The aim of this numerical experiment is to find, among 10 crystals that contain silver, one whose density is 4.257 g/cm³ within 0.200 g/cm³. The density is calculated with PBEsol in GPAW, one candidate at a time.

For every candidate the mean atomic mass is known in advance, and it is given in the table below.

| candidate | structure | mean atomic mass (u) |
|---|---|---|
| Ag3PtSn4 | P2/m | 124.2 |
| CuAg5Sn2 | Pmm2 | 105.0 |
| LiAgS2 | Pnnm | 44.7 |
| MgAg2GeS4 | I-4 | 55.1 |
| Ag2PtH2 | Immm | 82.6 |
| CuAg2Br3 | P-3m1 | 86.5 |
| Al2CuAg | P-3m1 | 56.3 |
| CuAgBr2 | P3m1 | 82.8 |
| NiAg | R-3m | 83.3 |
| TiAg | P4/nmm | 77.9 |

Earlier results for crystals that contain silver show that those with a higher mean atomic mass mostly also have a higher density, and this guides the choice of the next candidate.

As the first candidate we take TiAg. Its density comes out at 7.791 g/cm³. Since the result lies above the target, we turn to a crystal with a lower mean atomic mass, namely LiAgS2 at 44.7 u. It gives 4.135 g/cm³. That agrees with the target of 4.257 g/cm³ closely enough, so this is the crystal in question, and the search stops.